The task is to find, among 8 crystals of space group P4/mmm that contain platinum, a crystal whose transverse speed of sound is 2.3 km/s to within 0.1 km/s. The transverse speed of sound is computed with SevenNet-0 in SevenNet 0.13.0, one crystal after another.

The table lists the mean atomic mass of the candidates, which is known in advance.

\begin{tabular}{lr}
\hline
candidate & mean atomic mass (u) \\
\hline
FeHgPt2 & 162 \\
NiPt2W & 158 \\
FeNiPt2 & 126 \\
Cr5Ni4Pt & 69 \\
Fe3Co2Pt & 80 \\
Mn5Ni4Pt & 70 \\
Fe5Ni2Pt3 & 98 \\
CoPt & 127 \\
\hline
\end{tabular}

What we know from crystals of space group P4/mmm that contain platinum is that a higher mean atomic mass tends to come with a lower transverse speed of sound. The choice of candidates follows from this. The first calculation, for NiPt2W, gives 2.1 km/s. The result is below target, so CoPt, with a lower mean atomic mass of 127 u, is next. It gives 2.1 km/s. With the value too low, the next choice is FeNiPt2, which has a lower mean atomic mass of 126 u and gives 2.1 km/s. As the value falls short of the target, the next candidate is chosen with a lower mean atomic mass. This is Fe5Ni2Pt3 (98 u), which yields 2.2 km/s. We have found the crystal we were looking for, after four runs.